The question is which of 11 crystals that contain magnesium has a formation energy of -2.7747 eV/atom, within 0.1000 eV/atom. The formation energy is calculated with revPBE in SIESTA 5.4.2, one candidate at a time.

From earlier calculations we already know the mean nearest-neighbour distance of each candidate:

| candidate | structure | mean nearest-neighbour distance (Å) |
|---|---|---|
| Mg2Zn | R32 | 2.991 |
| MgZnS2 | P3m1 | 2.428 |
| LuMg3 | Cu3Au type | 3.282 |
| Mg2ZnCd3O6 | C2/m | 2.241 |
| Mg3ZnCd2O6 | C2/m | 2.169 |
| MgTiAl2O6 | R-3 | 1.901 |
| Lu2MgC2 | P-3m1 | 2.478 |
| MgCdSeS | Pmm2 | 2.571 |
| Mg4N | Pm-3m | 2.420 |
| CaMgTi4O8 | Amm2 | 2.062 |
| Mg2Cd2TeSe3 | Cm | 2.693 |

Earlier results for crystals that contain magnesium show that those with a larger mean nearest-neighbour distance mostly have a higher formation energy. That is a useful guide when choosing the next candidate. The first candidate is Lu2MgC2, and its formation energy comes out at -0.0355 eV/atom. The result is above the target, so I moved to a crystal with a smaller mean nearest-neighbour distance, namely MgTiAl2O6 (1.901 Å). That gives -2.7748 eV/atom. So this crystal is the one, found after two runs.